The task is to find, among 12 crystals that contain silicon, one with a minimum direct gap of 1.8 eV, within 0.2 eV. Candidates are calculated one by one with PBE0@PBE in GPAW 26.7.0. Before these calculations, the structures had been relaxed with PBE.

The mean atomic mass is known for every candidate. It is given below:

```
candidate,structure,mean atomic mass (u)
Si2GeN4,I-42d,26.40
Si3Ge5,P-43m,55.93
Si2Ge,C2/m,42.93
In2Si2O7,C2/m,36.16
ZrSi2GeO8,I-4m2,29.00
SiC,zinc blende,20.05
Si7Sn,Pm,39.41
Si3GeO8,C2/m,23.74
Si7Ge3,Cm,41.45
SiGeO4,I-4,27.45
SiGeO4,F-43m,27.45
MgSiN2,I-42d,20.10
```

Earlier work on crystals that contain silicon links mean atomic mass to minimum direct gap. A higher mean atomic mass mostly comes with a smaller minimum direct gap. The choice of candidates follows this.

First comes In2Si2O7. The calculated minimum direct gap is 5.2 eV.

Too high. Next comes Si3Ge5, whose mean atomic mass is higher at 55.93 u. Its result is 1.7 eV.

This crystal meets the target. No further candidates are needed.